This search asks at which biaxial strain in the (001) plane Sr3Ti2O7 (I4/mmm) reaches a density of 4.989 g/cm³, within 0.010 g/cm³. LAMMPS 22 Jul 2025 with rigid-ion Morse supplies the values. The available runs use -2, -1, 0, +1 and +2 %, and nothing lies in between.

A first run at +1 % returns 4.907 g/cm³. So far the value is too low. We know that stretching a crystal usually lowers its density. This points to 0 % as the next setting, and it yields 4.961 g/cm³.

Still not far enough, so the search moves further to −1 %, which gives 5.015 g/cm³. Between −1 % and 0 %, which sit next to each other among the settings, the result crosses 4.989 g/cm³. Neither value lies within the tolerance, so the search ends without a match. −1 % gives the nearest result, 5.015 g/cm³. Interpolating linearly, the target falls at about −0.5 %.